Searching crystals that contain tantalum for a given formation energy

Which of 11 crystals that contain tantalum has a formation energy of -1.2973 eV/atom, within 0.1000 eV/atom? This is answered by calculating the formation energy of one candidate at a time, with r2SCAN in the unnamed code.

Below, the candidates are listed with their mean atomic mass, which did not need to be calculated for the search.

```
candidate  structure  mean atomic mass (u)
Ta2C           Fd-3m                124.64
TaNb3S8         Cmmm                 59.68
ScTa3O9         Pnma                 56.29
Ta3In         P4/mmm                164.42
ScTaRu2      Heusler                107.01
TiTa3N4        P-6m2                 80.84
TiTaN2      I4_1/amd                 64.21
Zr2TaC3        P-3m1                 66.57
ZrTi2TaN4       P4mm                 52.99
Li2TaNbO6       P4/m                 38.37
Ti2TaBi       P4/mmm                121.42
```

Among crystals that contain tantalum, earlier results suggest that a higher mean atomic mass mostly goes with a higher formation energy. The search uses this to choose the next candidate.

For the first candidate, Ta2C, the calculation gives -0.5431 eV/atom.

To bring the result down, the search picks a crystal with a lower mean atomic mass: TiTa3N4 (80.84 u). It gives -1.2420 eV/atom.

This crystal fits the search, and no further candidates are needed.